Task: find which of 13 crystals of space group Cm that contain sulfur has a volume per atom of 29.052 Å³, within 0.400 Å³. The volume per atom is calculated for one candidate at a time, with PBEsol in VASP 6.6.1. Known mean atomic mass for all candidates:

```
candidate      mean atomic mass (u)
ZnAu2SnSe3S                     106
CoCuSO                           43
HgPb5Te5S                       159
Bi2Sb2Te3S3                     114
ZnCd7S8                          69
Cd3Hg3Te3SeS2                   122
Cd4TeSe2S                        96
CdPbS2                           96
Be6Te5S                          60
Mg3CdS4                          39
ZrSeS                            67
MnZnS2                           46
Mg6Se5S                          48
```

In earlier results for crystals of space group Cm that contain sulfur, mean atomic mass and volume per atom mostly rise together. A higher mean atomic mass points to a larger volume per atom. The next candidate is picked on that basis.

Run 1 is CdPbS2. The volume per atom comes out at 22.569 Å³.

The result is below target. We move to a higher mean atomic mass and pick Cd3Hg3Te3SeS2 (122 u). Result: 30.260 Å³.

The last two results, on a straight line, point to a mean atomic mass of about 118 u. Bi2Sb2Te3S3 (114 u) is nearest and gives 28.799 Å³.

That matches the target of 29.052 Å³. This is the crystal sought.